Effect of shear strain between [1-100] and [11-20] on the mean nearest-neighbour distance of SnS2 (P6_3mc)

We want the shear strain between [1-100] and [11-20] at which SnS2 (P6_3mc) has a mean nearest-neighbour distance of 2.5516 Å, to within 0.0008 Å. The runs below use HSE06+D3 in VASP. Only the settings 0, +0.75, +1.5 and +2.25 % can be used here, so any value in between has to be judged from these runs.

Run 1 is at 0 % and yields 2.5571 Å. Starting from an extreme setting, the first result was too high. Settings on that side are exhausted by definition, so we move inward to +1.5 %. The result there is 2.5464 Å. Fitting a straight line to the last two runs gives about +0.77 %. The nearest available setting, +0.75 %, yields 2.5518 Å. That result is close enough to the target, and the search ends.